**Finding the pressure at which InAlN2 (P3m1) reaches a set maximum zone-centre phonon frequency without LO shift**

Sought is the pressure that brings the maximum zone-centre phonon frequency without LO shift of InAlN2 (P3m1) to 726.17 cm⁻¹, to within 2.00 cm⁻¹, as calculated with PBE in VASP. Only the following settings are available: 0, 1.5, 3, 4.5 and 6 GPa.

At 0 GPa, the first run gives 690.55 cm⁻¹. Result of the first run: too low, at an extreme setting. That leaves the settings on one side only. Next: 3 GPa, which gives 709.41 cm⁻¹. Next comes 6 GPa, the available setting nearest to 5.7 GPa, where a straight line through the last two runs reaches the target. It gives 727.31 cm⁻¹. Since this lies within the tolerance of the target value, no further runs are needed.